The aim is to find which of 8 crystals that contain lead has an effective hole mass of 0.39 mₑ to within 0.02 mₑ. Candidates are taken one at a time and calculated with rSCAN in VASP. The candidates and their band gap, as known from earlier calculations, are these:

```
candidate           band gap (eV)
CaPbP2 (I-42d)              1.055
Ca2Pb2BiSbS (I4mm)          0.856
MgPbP2 (I-42d)              0.738
TaPb2BiO6 (Amm2)            1.867
HfSnPb2O6 (P4mm)            2.853
Zr2SnPb3O9 (Amm2)           3.226
CsPbBrCl2 (P4/mmm)          2.073
Sc2SnPbO6 (R-3)             3.736
```

To choose among the candidates, we relied on a trend seen in earlier results for crystals that contain lead: a larger band gap mostly comes with a larger effective hole mass. The search begins with Sc2SnPbO6. Its effective hole mass is 6.44 mₑ. The result is above the target. We therefore pick MgPbP2, whose band gap is smaller at 0.738 eV, and obtain 0.21 mₑ. A linear estimate from the last two results gives a band gap of about 0.825 eV. The closest remaining candidate is Ca2Pb2BiSbS, at 0.856 eV. It gives 0.38 mₑ. Since this crystal meets the target, we stop here.